To find the share of Ni replaced by Cu that brings the volume per atom of LaNi5 (P6/mmm) to 13.3 Å³ within 0.1 Å³, a series of LDA calculations was run in CP2K. Calculations are, however, available only at 0, 40, 60, 80 and 100 %, so the answer must be drawn from these settings alone.

At 40 %, the calculation yields 13.8 Å³. To learn how the value responds, a second calculation is carried out at 80 %, the first having come out too high. It yields 14.5 Å³. On a linear estimate, the target should be met at approximately 11 %. The closest setting on offer is 0 %, and there the result is 13.3 Å³. As this is within the tolerance of the target, the search is complete, having required three runs in all.